Using PBEsol in the unnamed code, we search 14 crystals of three elements for one with a density of 4.2 g/cm³, allowing a deviation of 0.3 g/cm³. Candidates are calculated one at a time. The table below lists the mean atomic mass of each candidate, which is already known.

\begin{tabular}{lrr}
\hline
candidate & structure & mean atomic mass (u) \\
\hline
ScAlO3 & R-3c & 24.0 \\
CuBiF4 & Cmmm & 58.1 \\
SnPI & Cm & 92.2 \\
PdIrGe2 & P2\_1 & 111.0 \\
Rh3Sn2S2 & R-3m & 87.2 \\
Hf2GeSn & R3m & 137.1 \\
Pt2SiGe3 & Pn-3m & 106.0 \\
WSn3O8 & Immm & 55.7 \\
TiTaN2 & P-3m1 & 64.2 \\
ScHf3N4 & Pm-3m & 79.6 \\
BaCa2F6 & P-3m1 & 36.8 \\
ZnCdO2 & P-4m2 & 52.4 \\
TaWC2 & Pmm2 & 97.2 \\
Zr5TiO6 & P-6 & 50.0 \\
\hline
\end{tabular}

In earlier results for crystals of three elements, the mean atomic mass and the density mostly rise together, so a higher mean atomic mass points to a higher density. This guides the choice.

For SnPI, the first candidate, the calculated density is 5.1 g/cm³. Too high. The next choice is Rh3Sn2S2, with a lower mean atomic mass of 87.2 u, and it yields 8.3 g/cm³. Here the rule of thumb fails: the result for Rh3Sn2S2 lies further from the target. Other things besides the mean atomic mass matter, and we go on. Since the result is above the target, we look for a lower mean atomic mass. Zr5TiO6, at 50.0 u, gives 6.8 g/cm³. Since the result is above the target, we look for a lower mean atomic mass. ScAlO3, at 24.0 u, gives 4.2 g/cm³. With a result this close to 4.2 g/cm³, this crystal is the answer, found after four runs.